Identification of a crystal with a given band gap among crystals of space group P2_1 that contain oxygen

The aim is to identify, among 15 crystals of space group P2_1 that contain oxygen, a crystal with a band gap within 0.20 eV of 7.04 eV. The band gap is obtained with r2SCAN in VASP 6.6.1 for a single candidate at a time. Before these calculations, the structures were relaxed with a different method, PBE. Each candidate is listed below with its mean atomic mass, a quantity already known:

```
candidate  mean atomic mass (u)
YNbO4                     40.97
SiCO4                     17.35
SiPbO4                    49.88
HfNbO4                    55.90
ZrTiO4                    33.85
CsSbH2O4                  40.09
HfWO4                     71.05
AlPO4                     20.33
TiNbO4                    34.13
TiGeO4                    30.75
TiSiO4                    23.32
ZrHfO4                    55.62
ZrSiO4                    30.55
HfTiO4                    48.39
LuNbO4                    55.31
```

The selection is guided by a trend found earlier for crystals of space group P2_1 that contain oxygen: those with a higher mean atomic mass tend to have a smaller band gap.

TiSiO4 is calculated first and gives 4.03 eV.

Since the value is too low, SiCO4 is calculated next, its mean atomic mass (17.35 u) being lower. The result is 7.05 eV.

Since this result is within the tolerance, the crystal in question is the one looked for.